We search for the pressure at which the lattice parameter a of NiRu3 (Pmmm) reaches 2.628 Å within 0.001 Å, computing each run with PBEsol in VASP 6.6.1. Runs are possible only at 0, 2.5, 5 and 7.5 GPa, and the search therefore stays within this set.

We begin with a run at 2.5 GPa. It gives 2.635 Å. The current value is too high. Since pressure usually shortens the lattice parameters, the search moves to 7.5 GPa, which gives 2.622 Å.

The last two runs define a line that meets the target at roughly 5.2 GPa. We take the nearest setting, 5 GPa, and get 2.628 Å. The value falls within the tolerance. We stop the search.